### Search over share of I replaced by Cl for a target mean nearest-neighbour distance in InI (single layer)

Using PET-OMat-S in UPET, the share of I replaced by Cl is varied until the mean nearest-neighbour distance of InI (single layer) lies within 0.020 Å of 2.917 Å. Runs are possible at 0, 37.5, 50, 75 and 100 % only, so the answer has to be one of these settings.

At 50 %, the first run yields 3.013 Å. A second run at 100 % is needed, because the value is too high and one point alone does not show the direction. It gives 2.849 Å. From a linear estimate through the last two runs, the target lies near 79 %, so the next run is at 75 %, the closest setting available. It gives 2.917 Å. Here the target of 2.917 Å is met within the tolerance, after three runs in total.